# Search among crystals of space group P-3m1 for a given electronic permittivity

Which of 14 crystals of space group P-3m1 has an electronic permittivity of 2.003, within 0.200? Candidates are calculated one at a time with PBEsol in VASP 6.6.1.

The following band gaps come from earlier calculations on the candidates.

| candidate | band gap (eV) |
|---|---|
| NaLi2H3 | 3.64 |
| Y2CN2O2 | 3.90 |
| Sr3SeS2 | 2.10 |
| Mg3AsP | 1.01 |
| SrCa2Se3 | 1.90 |
| SrCa2S3 | 2.17 |
| K2PdC2 | 1.33 |
| Na2AgI3 | 2.34 |
| Al2InN3 | 2.48 |
| Cs2RbI3 | 3.65 |
| Rb3BrCl2 | 4.43 |
| ScGaCu2O4 | 1.05 |
| Al2InF9 | 5.39 |
| Y2O3 | 4.12 |

For crystals of space group P-3m1, the electronic permittivity is mostly lower where the band gap is larger, according to earlier results. The next candidate is chosen on this basis.

Starting with Al2InN3, the result is 6.583. Next, with a larger band gap: Rb3BrCl2 (4.43 eV), giving 2.465. This is too high, so the next candidate has a larger band gap: Al2InF9, with 5.39 eV. It gives 1.984. The crystal therefore meets the target 2.003, which completes the search.